Among 13 crystals of two elements, a crystal is sought whose Debye temperature equals 510.0 K, within 30.0 K. Each candidate is calculated in turn with PBEsol+D3(BJ) in SIESTA. Known from earlier calculations, the volume per atom of the candidates is as follows.

| candidate | volume per atom (Å³) |
|---|---|
| NaBr (rock salt) | 24.55 |
| Al2O3 (R-3c) | 8.50 |
| InP (wurtzite) | 25.15 |
| NaCl (rock salt) | 20.94 |
| InAs (zinc blende) | 27.91 |
| InAs (Pa-3) | 25.15 |
| CdTe (wurtzite) | 33.23 |
| HgS (zinc blende) | 25.22 |
| InP (zinc blende) | 25.17 |
| SiC (wurtzite) | 10.32 |
| In2O3 (R-3c) | 12.82 |
| HgTe (zinc blende) | 34.33 |
| GaSb (zinc blende) | 28.16 |

Among crystals of two elements, a larger volume per atom has mostly gone with a lower Debye temperature in earlier results. The choice of candidate follows this.

The first candidate is GaSb, with a calculated Debye temperature of 260.4 K. Because the last result is too low, NaCl is chosen next for its smaller volume per atom, 20.94 Å³. It yields 333.4 K. A smaller volume per atom is needed after this low result, and SiC, at 10.32 Å³, is calculated next, giving 1141.1 K. A larger volume per atom is needed after this high result, and In2O3, at 12.82 Å³, is calculated next, giving 414.9 K. The search ended without a match. Based on the results gathered and the rule that guided the search, the wanted crystal was expected to have a volume per atom between 10.32 Å³ and 12.82 Å³, yet none of the untried candidates fell within that range. The closest result was that of In2O3, at 414.9 K.